Question: which of the 12 crystals of space group P4/mmm has a longitudinal speed of sound of 6.9 km/s, within 0.1 km/s? The longitudinal speed of sound is calculated with SevenNet-l3i5 in SevenNet, one candidate at a time. Each candidate, with its mean atomic mass, which is already known:

| candidate | mean atomic mass (u) |
|---|---|
| HfNbCN | 74.35 |
| Sr2RuSnO6 | 49.10 |
| NbAlPb2O6 | 63.03 |
| La2MgSiO6 | 42.62 |
| CrW3O12 | 49.72 |
| Ba2ZrHfO6 | 64.04 |
| BaCaZr2O6 | 45.59 |
| Al4NiCu | 38.36 |
| CdPbSeS | 107.66 |
| TiNbRu2 | 85.73 |
| GaAlSb2 | 85.06 |
| HfMoCN | 75.11 |

The choice is guided by earlier results for crystals of space group P4/mmm, in which those with a higher mean atomic mass mostly have a lower longitudinal speed of sound. For HfMoCN, the first candidate, the longitudinal speed of sound is 6.2 km/s. Too low. Next candidate, lower in mean atomic mass: NbAlPb2O6 (63.03 u), with 5.9 km/s. Against the rule of thumb, NbAlPb2O6 moved the result away from the target. Mean atomic mass alone does not decide, and the search goes on. Since the last result is too low, the next candidate has a lower mean atomic mass: BaCaZr2O6, at 45.59 u, giving 7.0 km/s. This crystal is the one sought, and the search ends.